We look for the pressure that gives AlIn2As2P (Cm) a band gap of 1.09 eV, within 0.03 eV, using PBE calculations in VASP 6.6.1. For this exercise, the available settings are limited to 0, 2, 4 and 8 GPa.

At 0 GPa, the first run gives 0.46 eV. Since the starting setting was an extreme one and its result came out too low, the search can only move in one direction. Trying 2 GPa gives 0.65 eV. Next, a linear estimate from the last two runs gives about 6.6 GPa, so the run is made at 8 GPa. It gives 1.10 eV. With this, the result is within the tolerance and we stop after three runs.